The search concerns which of 12 crystals that contain niobium has a density of 11.045 g/cm³ to within 0.200 g/cm³. Candidates are evaluated one by one using LAK in VASP 6.6.1. The mean atomic mass of each candidate, known beforehand, is listed below.

| candidate | structure | mean atomic mass (u) |
|---|---|---|
| Nb3Sn | Pm-3n | 99 |
| NbB2 | P6/mmm | 38 |
| Sr2ScNbO6 | P4/mmm | 41 |
| TaNbAsP | Imm2 | 95 |
| Zr3NbN4 | Cmmm | 53 |
| Lu2NbAlO7 | Cm | 53 |
| HfTi3NbN5 | I4mm | 49 |
| NbPtRh2 | P4/mmm | 123 |
| Zr2HfNbSi4 | Pmm2 | 71 |
| TaNbSiC | R3m | 78 |
| NbVN2 | Pmm2 | 43 |
| KScNb2O6 | I-42m | 37 |

The choice of candidates is guided by earlier results for crystals that contain niobium, in which those with a higher mean atomic mass mostly show a higher density.

A value of 4.878 g/cm³ is obtained for KScNb2O6, the first candidate.

Since this result is too low, a crystal with a higher mean atomic mass is selected next: Nb3Sn, with 99 u, which gives 8.356 g/cm³.

The result lies below the target, and the next candidate is therefore NbPtRh2, whose mean atomic mass is higher at 123 u. A value of 13.275 g/cm³ is obtained.

The wanted crystal could not be located among the candidates examined. It is inferred from the results and the governing rule that its mean atomic mass lies between 99 u and 123 u, a range in which no untried candidate is found. Across the three runs performed, the closest value, 13.275 g/cm³, was computed for NbPtRh2.